## On the biaxial strain in its plane required for a given mean nearest-neighbour distance of GeSeS (single layer)

Calculations with PBE+D3(BJ)-ATM+SOC, performed in the unnamed plane-wave code, are used to determine the biaxial strain in its plane at which GeSeS (single layer) attains a mean nearest-neighbour distance of 2.491 Å, to within 0.002 Å. The set of settings at which calculations were possible is limited to 0, +1, +2 and +4 %.

Calculated at 0 %, the value is 2.480 Å. Given that the present result is too low, and given that stretching a crystal usually moves its atoms apart, the appropriate next setting is +1 %. It gives 2.492 Å. The result is therefore within the tolerance, and the search concludes.